The question addressed is which thickness of a hydrogen-capped film with (001) faces brings the ionisation energy of Si (diamond) to 5.01 eV, within 0.03 eV. Answers are obtained from PBE calculations carried out in Quantum ESPRESSO 7.5. Calculations are available only at the following settings: 4.1, 6.8, 9.5 and 12.2 Å.

The first run, at 9.5 Å, gives 5.11 eV. As the result exceeds the target and its dependence on the setting is not yet known, a second point is taken at 12.2 Å, which gives 5.00 eV. The target of 5.01 eV is thereby met within the tolerance, and the search stops here.